The goal is a crystal with a maximum zone-centre phonon frequency without LO shift of 284.2 cm⁻¹, within 20.0 cm⁻¹, from a pool of 13 crystals of three elements. Calculations with MACE-MPA-0, run in MACE 0.3.16, check the candidates one by one.

For each candidate, the table below gives its mean atomic mass, which is known beforehand.

```
candidate   structure  mean atomic mass (u)
Mg3CdO4         P-4m2                 31.17
V2RuMo        Heusler                 74.73
MgAs2O6      P4_2/mnm                 30.02
Ti3NO3           R-3m                 29.37
In2Au2Sn        P-3m1                148.46
NiCu2Ir          Pmm2                 94.50
Sr5Sb3O12         P-1                 49.77
Al3NiAg           R3m                 49.50
KAg3O2          P-3m1                 65.78
LuIn3O6            Cm                 61.54
Zn2HgS3    I2_12_12_1                 71.25
CaZn3Te4         Amm2                 93.33
NbV4N5           R-3m                 36.67
```

Among crystals of three elements, a higher mean atomic mass has mostly gone with a lower maximum zone-centre phonon frequency without LO shift in earlier results, and the search uses this to pick candidates. The search starts with NbV4N5, whose maximum zone-centre phonon frequency without LO shift turns out to be 460.2 cm⁻¹. Since the result is too high, the search turns to KAg3O2, whose mean atomic mass is higher at 65.78 u. Its result is 507.9 cm⁻¹. Against the rule of thumb, KAg3O2 takes us further from the target. The mean atomic mass is evidently not the only thing that counts, and the search continues. Since the result is too high, the search turns to CaZn3Te4, whose mean atomic mass is higher at 93.33 u. Its result is 214.8 cm⁻¹. The value falls short, which calls for a lower mean atomic mass. Next comes V2RuMo, with 74.73 u, and it yields 251.5 cm⁻¹. That is too low, so the next candidate should have a lower mean atomic mass: Zn2HgS3, at 71.25 u. It gives 296.9 cm⁻¹. This is the crystal the search was looking for, found after five runs.